The aim of this search is to find which of 8 crystals of space group I4/m has a minimum direct gap of 2.814 eV, within 0.070 eV. The minimum direct gap is calculated for one candidate at a time with LDA in VASP. Before the present calculations, r2SCAN had been used to relax the crystal structures. The known values of mean atomic mass for the candidates are collected in the table below.

```
candidate,mean atomic mass (u)
Sr2TiSnO6,43.78
Sr2HfPbO6,65.69
Ca2ZrSnO6,38.61
Sr2HfSnO6,56.84
Ba2CaWO6,59.46
Sr2ZrSnO6,48.12
ZrSnPb2O6,72.03
Sr2ZrTiO6,41.03
```

For crystals of space group I4/m, a higher mean atomic mass has mostly been accompanied by a smaller minimum direct gap in earlier results. This relation is used to direct the search.

The search started from Sr2TiSnO6, for which the calculated minimum direct gap is 3.029 eV.

Since the value exceeds the target, the next candidate was chosen with a higher mean atomic mass. This is Sr2ZrSnO6, at 48.12 u, and the result was 4.085 eV.

Against expectation, the value for Sr2ZrSnO6 lies further from the target, so the mean atomic mass cannot account for everything. The search is continued nonetheless. As the value is too high, the search moved to a higher mean atomic mass, taking Sr2HfPbO6 (65.69 u). The outcome was 2.422 eV.

The last two results, taken on a straight line, point to a mean atomic mass of approximately 61.55 u. This is best matched among the remaining crystals by Ba2CaWO6, with 59.46 u. The result was 2.770 eV.

This crystal meets the requirement, and the search is accordingly closed.